The aim was to find which of 11 crystals that contain titanium has a maximum zone-centre phonon frequency without LO shift of 510.29 cm⁻¹, within 20.00 cm⁻¹. Candidates were calculated one after another using MACE-MPA-0 in MACE.

Each candidate is listed below with its known mean atomic mass.

```
candidate,structure,mean atomic mass (u)
Ti2RuC,P6_3/mmc,52.20
Ti5TaO10,Amm2,36.27
Sr2TiCrO6,P4/mmm,37.11
TiNb2Ru3,P-3m1,89.48
TiAlAg,P3m1,60.91
Ti3TaSi3Ge,Pmm2,60.18
HfTi2CrN4,Pmmm,47.78
TiCrN2,P2/m,31.97
Ca2TiReO6,Fm-3m,41.02
ScTiBi2O6,I4/m,60.68
ZrTiSi2Ge2,C2,56.75
```

The search is guided by a trend seen in earlier results for crystals that contain titanium. In these, a higher mean atomic mass is mostly accompanied by a lower maximum zone-centre phonon frequency without LO shift. The first calculation, for Sr2TiCrO6, gave 597.07 cm⁻¹. The value was too high. The next candidate, HfTi2CrN4, has a higher mean atomic mass of 47.78 u, and it gave 497.94 cm⁻¹. It is therefore the crystal that was looked for. The search required two runs.